# Screening films with (110) faces that contain germanium by ionisation energy

Which of 8 films with (110) faces that contain germanium has an ionisation energy of 4.460 eV, within 0.100 eV? We calculate the ionisation energy for one candidate at a time, using PBEsol in VASP. The atomic positions and cell shapes had already been relaxed with PBE. The present calculations start from those structures.

Earlier calculations provide a useful starting point. The table lists the band gap of every candidate.

| candidate | crystal structure | film | band gap (eV) |
|---|---|---|---|
| GeSnO4(110) | I4_1md | 9.4 Å | 1.497 |
| GeSe2(110) | I-42d | 10.7 Å | 1.391 |
| ZnGeP2(110) | I-42d | 3.9 Å | 1.286 |
| SiGe2Sn(110) | I-42d | 4.2 Å, H-capped | 1.753 |
| SiGeO4(110) | C222_1 | 15.2 Å | 3.864 |
| SiGe(110) | zinc blende | 9.9 Å, H-capped | 1.011 |
| GeSn(110) | zinc blende | 4.4 Å, H-capped | 1.393 |
| Ge(110) | diamond | 10.2 Å, H-capped | 0.537 |

Earlier results for films with (110) faces that contain germanium show that those with a larger band gap mostly have a higher ionisation energy. We use this to guide the choice.

The first candidate is GeSe2(110), which gives 6.134 eV.

That is too high, so next we pick a crystal with a smaller band gap: Ge(110), at 0.537 eV. It gives 4.369 eV.

The result lies within the tolerance, so we have found the crystal we wanted after two runs.